Calculations (PBEsol, SIESTA) are used to find at which biaxial strain in the (0001) plane the strain normal to the plane of KSrCO3F (P-6m2) equals −0.678 %, to within 0.070 %. Calculations can be carried out at -2, -1, +1 and +2 % and at no other settings.

Run 1, at −1 %: 0.364 %. Because a crystal that is stretched in a plane usually gets thinner across it, and the value obtained so far is too high, the search was moved to +1 %. This run gave −0.332 %. The linear estimate is about +2.0 %. Nearest setting: +2 %. Result: −0.636 %. This meets the target: +2 %, with −0.636 %, after three runs.